This search asks which pressure gives Sb2Te3 (R-3m) a mean nearest-neighbour distance of 3.011 Å, to within 0.003 Å. Each step is an r2SCAN+rVV10 calculation in VASP. Each candidate setting must come from this list: 0, 1.5, 3 and 6 GPa.

Starting at 0 GPa, we get 3.038 Å. The value so far is too high. Since pressure usually brings the atoms closer together, the next run moves to 1.5 GPa, which gives 3.021 Å. Fitting a straight line to the last two runs, we expect the target at about 2.4 GPa. The run at 3 GPa, the nearest setting, returns 3.005 Å. No setting meets the target. The neighbours 1.5 GPa and 3 GPa bracket 3.011 Å, but both miss it by more than the tolerance allows. Of the two, 3 GPa comes closest with 3.005 Å, and a straight line between them crosses the target near 2.4 GPa.

The following table collects each calculation from the text, in the sequence in which it ran.

| pressure (GPa) | mean nearest-neighbour distance (Å) |
|---|---|
| 0 | 3.038 |
| 1.5 | 3.021 |
| 3 | 3.005 |